This section describes a search for the biaxial strain in the (111) plane that brings the Fermi velocity of MgAg (CsCl type) to 12.83 ×10⁵ m/s, within 0.01 ×10⁵ m/s. All runs use PBE in ABINIT 10.8.3. The geometries were taken from an earlier relaxation carried out with PBEsol. The set of admissible settings is restricted to -1.5, -0.75, 0, +0.75 and +1.5 %.

Starting at +1.5 %, the value obtained is 12.80 ×10⁵ m/s.

With the first run placed at the limit of the range and its value below the target, the choice of direction is fixed. The workflow proceeds to +0.75 %, for which the result is 12.83 ×10⁵ m/s.

This result is within the tolerance, and the search ends after two runs.